The aim is to identify, from 8 crystals of space group P3m1 that contain sulfur, a crystal whose band gap equals 0.908 eV with a tolerance of 0.050 eV. Candidates are calculated one after another with AM05+U in VASP.

The mean atomic mass, already known for every candidate, is listed below.

<table>
<tr><th>candidate</th><th>mean atomic mass (u)</th></tr>
<tr><td>Zn2CdS3</td><td>56.56</td></tr>
<tr><td>MgZn3Se2S2</td><td>55.31</td></tr>
<tr><td>Zn3CdSe2S2</td><td>66.33</td></tr>
<tr><td>Zn2Pb2SeS3</td><td>90.04</td></tr>
<tr><td>Zn2Hg2SeS3</td><td>88.39</td></tr>
<tr><td>Mg2Zn2SeS3</td><td>44.32</td></tr>
<tr><td>Zn3HgSe2S2</td><td>77.35</td></tr>
<tr><td>Zn2Cd2SeS3</td><td>66.34</td></tr>
</table>

The choice of candidates is guided by the observation, from earlier results for crystals of space group P3m1 that contain sulfur, that a higher mean atomic mass tends to coincide with a smaller band gap.

The initial calculation, for Zn2Hg2SeS3, returns a band gap of 0.399 eV. Since the result lies below the target, the next candidate should have a lower mean atomic mass. The choice is Zn3HgSe2S2 (77.35 u), giving 0.939 eV. This crystal therefore meets the criterion of 0.908 eV, and the search concludes after two runs.